Out of 15 crystals of space group P-43m that contain antimony, I wanted one whose elastic constant C11 came to 180.7 GPa within 5.0 GPa. I ran MACE-MPA-0 calculations in MACE, one candidate after another.

The table below lists the formation energy of each candidate, taken from earlier calculations.

```
candidate    formation energy (eV/atom)
Al4Sb3P                           -0.24
Cu3Sb2P4                           0.29
GaIn3Sb4                          -0.13
Y3ScNi4Sb4                        -0.89
Zr4CoIr3Sb4                       -0.86
Nb2Cd3Sb4                          0.16
In4SbAs3                          -0.20
GaB3Sb4                            0.33
Ga4Sb3P                           -0.20
Hg3Sb2P4                           0.34
Ga4SbAs3                          -0.28
Al4Sb3As                          -0.22
Al4SbAs3                          -0.38
Zn3Sb2P4                           0.14
GdY3Ni4Sb4                        -0.90
```

Earlier results for crystals of space group P-43m that contain antimony showed that those with a higher formation energy mostly had a lower elastic constant C11, so I used that to guide the choice.

The first candidate was Ga4SbAs3, and its elastic constant C11 came out as 73.8 GPa.

The result was below the target, so the next candidate needed a lower formation energy. I chose GdY3Ni4Sb4 (-0.90 eV/atom), which gave 183.5 GPa.

Since that was close enough to 180.7 GPa, this crystal was the one sought.